# Finding a crystal with a chosen elastic constant C11 among crystals of space group R-3m that contain oxygen

Among 8 crystals of space group R-3m that contain oxygen, we look for an elastic constant C11 of 186.62 GPa. Anything within 10.00 GPa will do. The elastic constant C11 comes from PBEsol calculations in SIESTA, done for one candidate after another.

From earlier calculations, we have the following values of volume per atom.

```
candidate,volume per atom (Å³)
LiAg3O2,16.071
YCuO2,15.156
RbKSn2O3,22.185
LiInO2,11.086
CuBiO2,17.407
LiInAg6O4,17.859
LiAlO2,8.164
NaAlO2,9.550
```

Here a rule from crystals of space group R-3m that contain oxygen helps. As the volume per atom goes up, the elastic constant C11 mostly goes down in these crystals. We choose accordingly. Candidate one is LiAlO2, with a result of 403.49 GPa. Above the target, so the next candidate should have a larger volume per atom. LiAg3O2, at 16.071 Å³, gives 74.59 GPa. Since the value is too low, a crystal with a smaller volume per atom is chosen next. This is LiInO2, with 11.086 Å³, and it gives 240.47 GPa. Since the value exceeds the target, the next candidate should have a larger volume per atom. This is YCuO2, at 15.156 Å³, which yields 183.30 GPa. This crystal meets the target, 186.62 GPa, and we stop after four runs.